Which of 13 crystals of space group P2 has a minimum optical phonon frequency of 133.10 cm⁻¹, to within 4.00 cm⁻¹? Each candidate is calculated in turn with PET-MAD-S 1.6 in UPET.

The bulk modulus of each candidate, known from earlier calculations, is listed below.

```
candidate	bulk modulus (GPa)
ZrTiMoSi6	153.37
TiTaMoSi6	169.82
NbVMoSi6	176.95
Na6WSnO8	71.12
AuPdSn6Bi2	53.95
HfVMoSi6	162.47
Si4GeSn3	62.34
Si10GeSn5	67.33
ZrTiTa4Si12	154.83
TaNbGe4	138.96
TaNbMoSi6	176.95
HfTiMoSi6	152.52
ZrTiNb4Si12	151.00
```

Among crystals of space group P2, a higher bulk modulus has mostly gone with a higher minimum optical phonon frequency in earlier results. The search uses this to pick the next candidate. The search starts with AuPdSn6Bi2, which gives 32.49 cm⁻¹. The value is below the target. The next candidate has a higher bulk modulus: ZrTiTa4Si12, at 154.83 GPa, which gives 117.66 cm⁻¹. Drawing a straight line through the two latest results gives a bulk modulus of about 173.12 GPa. TiTaMoSi6, with 169.82 GPa, is the nearest of those remaining and gives 151.92 cm⁻¹. The last two results, joined by a straight line, reach the target at a bulk modulus of approximately 161.59 GPa. The next candidate is therefore HfVMoSi6 (162.47 GPa), giving 134.91 cm⁻¹. This is the crystal that matches 133.10 cm⁻¹, so the search finishes here.